Among 10 sheets that contain germanium, one with a band gap of 1.682 eV to within 0.050 eV was sought. Candidates were calculated one at a time with revTPSS in VASP. Listed below is the mean nearest-neighbour distance for each candidate, as known from earlier calculations.

| candidate | mean nearest-neighbour distance (Å) |
|---|---|
| Ge2Bi2Se5 | 2.829 |
| GeSe2 | 2.560 |
| GeBi2Te4 | 3.021 |
| GeP | 2.352 |
| GeSb2Te4 | 2.960 |
| Ge2Bi2Te5 | 3.007 |
| SiGe5P6 | 2.330 |
| Si5GeP6 | 2.273 |
| Si2GeP3 | 2.279 |
| Ge2Bi2S5 | 2.720 |

Since, for sheets that contain germanium, a larger mean nearest-neighbour distance has mostly been found together with a smaller band gap, this trend served as a guide for the choice.

1. To begin, Ge2Bi2S5 is taken, giving a band gap of 0.706 eV.
2. Since the value falls short, a candidate with a smaller mean nearest-neighbour distance comes next. That is Si5GeP6 (2.273 Å), which gives 1.833 eV.
3. A straight line through the last two results puts the target at a mean nearest-neighbour distance of about 2.333 Å. Of the remaining candidates, SiGe5P6 comes nearest (2.330 Å) and gives 1.639 eV.

Because this result lies within the tolerance, this crystal is the one sought, identified after three runs.